Using PBEsol+SOC in FLEUR, we searched for the biaxial strain in the (0001) plane that brings the band gap of Li3Sb (P6_3/mmc) to 0.30 eV, with a tolerance of 0.01 eV. We took the crystal structures as relaxed earlier with PBEsol. Only the settings 0, +1.2, +2.4 and +3.6 % were available for runs, and no values between them have been computed.

We began at +1.2 % and obtained 0.28 eV. As the value fell short of the target and one point could not show the way, we added a run at 0 %, which returned 0.21 eV.

Because the last step had led the wrong way, we reversed direction and ran at +2.4 %, obtaining 0.34 eV. The settings +1.2 % and +2.4 % are neighbours, and the target of 0.30 eV lies between their results, yet both miss it by more than the tolerance allows. The closest result came from +1.2 %, at 0.28 eV, and a linear interpolation suggests the target would be reached at about +1.6 %.